# SiGe (P3m1): choosing the biaxial strain in the (10-10) plane to reach a target volume per atom

This section describes a search: at which biaxial strain in the (10-10) plane does the volume per atom of SiGe (P3m1) come to 21.72 Å³, within 0.06 Å³? The calculations were done with Tersoff, using LAMMPS. Only the settings -1, 0, +1 and +2 % can be computed, and the search is restricted to these values.

The search begins at 0 %, with a result of 21.28 Å³. The result so far is too low, and stretching a crystal usually gives it more volume. On that basis the search continues with +2 %, which returns 21.89 Å³. The last two points, joined by a straight line, suggest about +1.4 %. We take the nearest available setting, +1 %, which gives 21.58 Å³. The search ends without a match. The target of 21.72 Å³ falls between the results for +1 % and +2 %, which are neighbours among the available settings, yet both miss it by more than the tolerance. Of the two, +1 % comes closest at 21.58 Å³. Interpolating linearly, the target would be reached at about +1.5 %.